**Screening films with (11-20) faces for a target ionisation energy**

Among 11 films with (11-20) faces, which one has an ionisation energy of 4.805 eV to within 0.040 eV? I find out by calculating candidates one by one with PBE, in Quantum ESPRESSO 7.5.

From earlier calculations, the candidates have the band gaps shown here.

```
candidate            crystal structure   film  band gap (eV)
LiCl(11-20)                   wurtzite  7.9 Å          5.861
ZnCdTe2(11-20)                    P3m1  6.7 Å          1.876
Al3Ga2Sb4As(11-20)                 R3m  8.7 Å          0.784
Al2Ga2PN3(11-20)                  P3m1  5.0 Å          1.184
CuSi2P3(11-20)                    P3m1  3.8 Å          0.857
GaAlP2(11-20)                     P3m1  9.7 Å          1.689
GaIn4Sb3As2(11-20)                 R3m  6.8 Å          0.415
Al2Ga3Sb3As2(11-20)                R3m  4.3 Å          1.301
GaAl3N4(11-20)                    R-3m  7.3 Å          0.211
MgHgS2(11-20)                      R3m  6.2 Å          1.710
KScTeS(11-20)                      R3m  4.1 Å          2.136
```

Among films with (11-20) faces, a larger band gap has mostly gone with a higher ionisation energy in earlier results. I let this guide which candidate to try. MgHgS2(11-20) comes first and gives 5.863 eV. That is too high, so I turn to a crystal with a smaller band gap: GaAl3N4(11-20), whose band gap is 0.211 eV. It gives 4.558 eV. The linear estimate through the last two points is a band gap of 0.495 eV. The nearest candidate still open is GaIn4Sb3As2(11-20), with 0.415 eV. The result is 4.746 eV. The value falls short of the target. Next comes CuSi2P3(11-20), with a larger band gap of 0.857 eV, and it gives 5.353 eV. From the last two results, a straight line points to a band gap of about 0.458 eV. I take Al3Ga2Sb4As(11-20), whose band gap of 0.784 eV is the closest remaining, and get 4.808 eV. The search is complete after five runs, since this is the crystal sought.